The aim is to find which of 14 crystals of space group P-4m2 that contain oxygen has an elastic constant C44 of 46.98 GPa, within 2.00 GPa. The elastic constant C44 is calculated for one candidate at a time with MACE-MPA-0 in MACE 0.3.16. The table below lists the mean nearest-neighbour distance of each candidate as obtained in earlier calculations.

| candidate | mean nearest-neighbour distance (Å) |
|---|---|
| Cs2K3NaTeO2 | 2.720 |
| Cu2SeO | 2.097 |
| Al2CO | 1.933 |
| Na3Ag3I2O2 | 2.506 |
| Mg3CdO4 | 2.022 |
| Zn3CdTe2O2 | 2.328 |
| Cs2K3CuTeO2 | 2.621 |
| Cd2SeO | 2.410 |
| Cs2K3AgTeO2 | 2.684 |
| Zn3CdO4 | 2.037 |
| Mg2ZnCdO4 | 2.025 |
| MgZnCd2O4 | 2.064 |
| HfMo2SnO8 | 2.107 |
| Zn2SeO | 2.203 |

Among crystals of space group P-4m2 that contain oxygen, earlier calculations indicate that those with a larger mean nearest-neighbour distance generally have a lower elastic constant C44, and the selection was made on this basis.

For the first candidate, Cs2K3NaTeO2, the elastic constant C44 comes out as 5.57 GPa. This result is too low, so a crystal with a smaller mean nearest-neighbour distance is taken next: Zn3CdTe2O2, with 2.328 Å. It gives 11.14 GPa. The value falls short of the target. The next candidate therefore has a smaller mean nearest-neighbour distance: Mg3CdO4, at 2.022 Å, which gives 55.25 GPa. By a straight line through the last two points, the target corresponds to a mean nearest-neighbour distance of about 2.079 Å. MgZnCd2O4, with 2.064 Å, is the closest of the remaining crystals and gives 40.20 GPa. The result lies below the target, so Mg2ZnCdO4, whose mean nearest-neighbour distance is smaller at 2.025 Å, is calculated next. It yields 51.14 GPa. The result lies above the target, so Zn3CdO4, whose mean nearest-neighbour distance is larger at 2.037 Å, is calculated next. It yields 46.32 GPa. This crystal is therefore the one sought.